The aim was to find the biaxial strain in the (110) plane at which the minimum optical phonon frequency of Ca4P2O (I4/mmm) reached 94.5 cm⁻¹, within 1.0 cm⁻¹. This was determined by calculations with LDA in VASP 6.6.1. Runs were possible only at the following settings: 0, +0.75, +1.5 and +2.25 %.

Starting at 0 %, the calculation gave a value of 107.1 cm⁻¹. Because the opening run sat at an extreme of the range and its result exceeded the target, the search continued from the one side left open. Setting +1.5 % was tried next and yielded 94.6 cm⁻¹. This met the target of 94.5 cm⁻¹ within the tolerance, and no further runs were made.